The biaxial strain in the (100) plane at which Rb2AgSb (Cmcm) attains a mean nearest-neighbour distance of 3.181 Å, within 0.001 Å, is sought through calculations with PBEsol in VASP 6.6.1. The computed data cover only the settings -0.8, 0, +0.8 and +1.6 %.

A first calculation at +0.8 % yields 3.185 Å.

The value is too high, and one run does not show which way to go, so +1.6 % is tried next: 3.181 Å. The target of 3.181 Å is thus met within the tolerance.